## Finding the biaxial strain in the (0001) plane that gives MgSiAsP (R3m) a chosen mean nearest-neighbour distance

For MgSiAsP (R3m), the mean nearest-neighbour distance is to be brought to 2.3709 Å within 0.0020 Å by choosing the biaxial strain in the (0001) plane. Runs use PBEsol in VASP 6.6.1. No setting other than -3, -1.5, 0, +1.5 and +3 % can be run.

At 0 %, the first calculation gives 2.3485 Å.

So far the result is too low. It is known that stretching a crystal usually moves its atoms apart. The search therefore moves to +3 %, which gives 2.3715 Å.

This lies close enough to the target of 2.3709 Å, and the search stops after two runs.